Here we look for the biaxial strain in the (010) plane at which the mean nearest-neighbour distance of MgSiO3 (C2/c) equals 1.7116 Å, within 0.0005 Å, based on PET-OMat-S calculations in UPET 0.3.1. Runs are available only at the following settings: -1, -0.5, 0, +0.5 and +1 %.

The first calculation is done at 0 % and comes out at 1.7142 Å.
The value so far is too high. Since stretching a crystal usually moves its atoms apart, the next setting to try is -0.5 %, and it gives 1.7113 Å.
That falls within the tolerance, which completes the search in two runs.